This section locates the share of B replaced by Si at which the calculated maximum gap near the Fermi level of AlBAs2 (P-4m2) equals 0.556 eV, within 0.004 eV. All runs use PBE in GPAW 26.7.0. Calculations are available only at 0, 6.25, 12.5 and 25 %.

A first calculation at 25 % returns 0.506 eV. The first run used a setting at one end of the available range and gave a value below the target, so only settings on one side remain. The next run, at 6.25 %, gives 0.567 eV. The last two results, joined by a straight line, meet the target at roughly 9.6 %. At 12.5 %, the nearest setting, the calculation yields 0.547 eV. No available setting meets the tolerance. The target 0.556 eV falls between the results for 6.25 % and 12.5 %, of which 12.5 % comes closest at 0.547 eV, and a straight line between them reaches the target near 9.7 %.